This search went through 14 crystals that contain aluminium to find one with a band gap of 3.13 eV, within 0.20 eV, with the band gap obtained for each candidate in turn from PBE calculations in VASP 6.6.1. We started from the mean nearest-neighbour distance of the candidates, which earlier calculations had already provided, as given below.

```
candidate,mean nearest-neighbour distance (Å)
Y2Al2BN5 (R3m),1.876
Al2GaBN4 (Ama2),1.733
TaAlPb2O6 (P4/mmm),2.107
Zn2AlPt3 (P4/mmm),2.664
Ti8Al2C3N3 (P-3m1),2.193
ScAlO3 (R3),1.946
AlInSbAs (Pmm2),2.617
Al2In3Sb3P2 (Imm2),2.633
Y2Al2SiGe (Amm2),2.769
Mg10Al3Sn (Cm),2.892
AlGa3In2N6 (Pm),1.978
LaAlGaAu3 (P2/m),2.801
AlInO3 (Cc),1.839
Al2PbO4 (Ama2),1.849
```

We used a trend seen in earlier results for crystals that contain aluminium: a larger mean nearest-neighbour distance mostly went with a smaller band gap.

TaAlPb2O6 was taken first, and its band gap came out at 1.56 eV. Because the last result was too low, Al2GaBN4, with a smaller mean nearest-neighbour distance of 1.733 Å, was calculated next and gave 2.99 eV. That result matched 3.13 eV within the tolerance, so the search stopped after two runs.